Objective: the strain along [001] under uniaxial stress at which Pb2SeS (P4/mmm) has a density of 7.52 g/cm³, to within 0.01 g/cm³. Method: PBE as implemented in VASP. Calculations are available only at the following settings: 0, +0.8, +1.6 and +2.4 %.

At 0 %, the initial calculation yields 7.62 g/cm³. It is known that stretching a crystal usually lowers its density. As the value so far is too high, the search moves to +0.8 %, which gives 7.58 g/cm³. Since the previous step was too small, the next setting is +1.6 %, with 7.53 g/cm³. This meets the target of 7.52 g/cm³ within tolerance, and the search stops.